This search varies the share of La replaced by Y for LaLuO3 (Pnma) until its lattice parameter b comes within 0.0050 Å of 8.3395 Å. Each run uses MACE-MPA-0 in MACE. Runs are possible only at 0, 25, 50, 75 and 100 %.

Starting at 0 %, the calculation returns 8.3725 Å.

The opening run takes an extreme setting. Its value comes out too high, so only the settings on one side stay in play. Next is 25 %, which gives 8.3428 Å. This meets the target of 8.3395 Å within the tolerance, and the search stops.